Finding the biaxial strain in the (001) plane that gives Li3Co2NiO6 (C2/m) a target density

The question is at which biaxial strain in the (001) plane the density of Li3Co2NiO6 (C2/m) reaches 5.03 g/cm³, within 0.01 g/cm³. I answered it with PBEsol calculations in VASP 6.6.1. My runs are limited to -1.6, -0.8, 0, +0.8 and +1.6 %, with nothing in between.

At 0 % the first calculation gives 5.05 g/cm³.

The result so far is too high, and stretching a crystal usually lowers its density. That points to +0.8 %, and the run there gave 5.00 g/cm³. The target of 5.03 g/cm³ lies between the results for 0 % and +0.8 %, which are neighbouring settings, but neither result is within the tolerance. The closer one is 0 %, with 5.05 g/cm³. A straight line between the two results reaches the target at about +0.32 %.